# A target minimum direct gap: choosing among crystals that contain antimony

Which of 11 crystals that contain antimony has a minimum direct gap of 0.581 eV, within 0.020 eV? We calculate the minimum direct gap for one candidate at a time, with rVV10 in the unnamed code. Here is the formation energy of each candidate, as found in earlier calculations.

```
candidate,structure,formation energy (eV/atom)
BiSb3Te2Se4,Cm,-0.244
Sc3GeSbSe7,P3m1,-1.104
GeBiSbSe4,R3m,-0.287
InGeSb3S7,P3m1,-0.430
GeBi3SbSe7,P3m1,-0.334
ScGe2SbSe5,P3m1,-0.639
InSbSe3,R3m,-0.366
ScGeSbS4,R3m,-0.949
GeBiSb3S7,P3m1,-0.391
ScGeSb3S7,P3m1,-0.706
MnSbS3,R-3,-0.465
```

Among crystals that contain antimony, a higher formation energy mostly goes with a smaller minimum direct gap, according to earlier results. This helps us choose. The first candidate is ScGe2SbSe5, with a minimum direct gap of 0.671 eV. The result is above the target, so we move to a higher formation energy. The crystal MnSbS3, at −0.465 eV/atom, gives 0.569 eV. That is close enough to the target of 0.581 eV, so this crystal is the answer.